## Finding a crystal with a wanted ionisation energy among films that contain gallium

We calculate the ionisation energy of 11 films that contain gallium with r2SCAN in the unnamed code, one candidate at a time, until one comes within 0.08 eV of 5.19 eV.

From earlier calculations, the band gap of every candidate is already known:

| candidate | crystal structure | film | band gap (eV) |
|---|---|---|---|
| Ga4SbAsP2(11-20) | R3m | 10.2 Å | 0.89 |
| Sc4AlGaN6(010) | C2/m | 9.2 Å | 1.40 |
| Ga2InAsP2(010) | Imm2 | 6.0 Å | 0.25 |
| Ga2SbAs(11-20) | P3m1 | 4.2 Å | 1.77 |
| Al2Ga3Sb4As(100) | Imm2 | 4.3 Å | 1.06 |
| Al2Ga2In2Sb3As3(10-10) | – | 7 Å, Sb at the surface | 0.44 |
| Al4GaP5(100) | Imm2 | 3.9 Å | 2.61 |
| ScAlGaN3(11-20) | P3m1 | 8.1 Å | 2.19 |
| AlGaO3(010) | Cc | 5.6 Å | 3.75 |
| Li3AlGa2Se3S3(010) | Cm | 16.5 Å | 1.50 |
| GaInAsN(11-20) | R3m | 5.7 Å | 0.52 |

Earlier results for films that contain gallium show that those with a larger band gap mostly have a higher ionisation energy. This guides which candidate to try next.

1. Our first calculation is for Ga4SbAsP2(11-20), with a result of 5.06 eV.
2. We need to go up, so we try Al2Ga3Sb4As(100), whose band gap of 1.06 eV is larger. The calculation gives 5.15 eV.

That matches 5.19 eV within the tolerance, so this crystal is the one, found after two runs.